## Finding the right biaxial strain in the (001) plane for a target strain normal to the plane in Si11C (Pm)

At which biaxial strain in the (001) plane does the strain normal to the plane of Si11C (Pm) come to -0.215 %, within 0.040 %? I tried to answer this with r2SCAN calculations in GPAW 26.7.0. The settings available to me were limited to -1, -0.5, +0.5 and +1 %.

My first run, at -1 %, gives 0.400 %. So far the value was too high. It is well established that a crystal that is stretched in a plane usually gets thinner across it, so the next setting to try was +0.5 %, and it gave -0.192 %. This falls within the tolerance, and I stopped there.